# Finding a target formation energy among crystals of space group Amm2

Among 9 crystals of space group Amm2, a formation energy of −0.4870 eV/atom (tolerance 0.1000 eV/atom) is sought. Each candidate is calculated in turn with LDA using SIESTA 5.4.2. Previously calculated mean nearest-neighbour distance for each candidate:

| candidate | mean nearest-neighbour distance (Å) |
|---|---|
| LiSi4Sn2 | 2.481 |
| NbWO5 | 1.892 |
| Zr3TiO8 | 2.009 |
| In2W2SiP | 2.560 |
| CuAuPt4Sn2 | 2.727 |
| Zn3CdO4 | 1.958 |
| ZnPb5Se2S4 | 2.697 |
| Ta2VCN2 | 1.986 |
| Al4As3P | 2.409 |

Trend from earlier results, limited to crystals of space group Amm2: larger mean nearest-neighbour distance, mostly higher formation energy. Candidates are picked accordingly. For Zn3CdO4, the first candidate, the formation energy comes out as −1.5738 eV/atom. The value is below the target, so Al4As3P comes next. Its mean nearest-neighbour distance, 2.409 Å, is larger, and its result is −0.5196 eV/atom. This is the crystal that was looked for, after two runs.